Search over strain along [1-100] under uniaxial stress for TaMoTe2Se2 (P-6m2). Goal: volume per atom 23.43 Å³ ± 0.03 Å³. Each run uses rev-vdW-DF2 in VASP. The available settings are limited to -2.4, -1.2, 0, +1.2 and +2.4 %.

At 0 % the result is 23.57 Å³. The value is too high. Since stretching a crystal usually gives it more volume, the next setting is -2.4 %, which gives 23.30 Å³. By a linear estimate the target lies at about -1.2 %. The next run is at the nearest available setting, -1.2 %: 23.45 Å³. The target is 23.43 Å³, and this result is within tolerance. The search ends after three runs.